This search targets a density of 4.488 g/cm³, within 0.010 g/cm³, for ScGaN2 (P3m1). The variable is the biaxial strain in the (11-20) plane, and LDA calculations in CP2K supply each value. Only the settings 0, +1.5, +3 and +4.5 % enter the calculations, so the answer must come from among them.

The search starts at 0 %, where the result is 4.736 g/cm³. The value so far is too high. Since stretching a crystal usually lowers its density, the search moves to +3 %, which gives 4.574 g/cm³.

From the last two runs, a linear estimate gives about +4.6 %. The nearest setting we can use is +4.5 %, which yields 4.487 g/cm³. With this result inside the tolerance, the search concludes.